# Exercise: finding a target volume per atom among crystals of three elements

Among 12 crystals of three elements, which one has a volume per atom of 23.26 Å³, to within 0.70 Å³? Each candidate is calculated in turn with PBE+D3, using CP2K 2026.2.

The following table gives the known mean atomic mass for each candidate.

```
candidate  structure  mean atomic mass (u)
Zn4As2S       P4/mmm                  63.3
NaBiS2      I4_1/amd                  74.0
Si2GeC           R3m                  35.2
Ca2AgGe       P4/mmm                  65.2
Ga2SbP         P-4m2                  73.0
In2Si2O7        C2/m                  36.2
CdSnO3          C2/m                  55.8
GaIn2Sb3        Imm2                 110.8
GaAlN2        P4/mmm                  31.2
AlB5P6          Amm2                  22.2
SnSiO4          Cmmm                  35.1
In2SeS         P-6m2                  85.2
```

Earlier results for crystals of three elements show that those with a higher mean atomic mass mostly have a larger volume per atom, and we use this to guide the choice. The search begins with AlB5P6, for which the result is 17.34 Å³. The result is below the target, so we move to a crystal with a higher mean atomic mass. We choose In2Si2O7 (36.2 u), which gives 12.33 Å³. Against expectation, the result for In2Si2O7 is further from the target. This shows that the mean atomic mass alone does not determine the outcome. We continue the search. Since the value is too low, we try NaBiS2, whose mean atomic mass is higher at 74.0 u. The result is 23.69 Å³. That is within the tolerance, so the search ends here after three runs.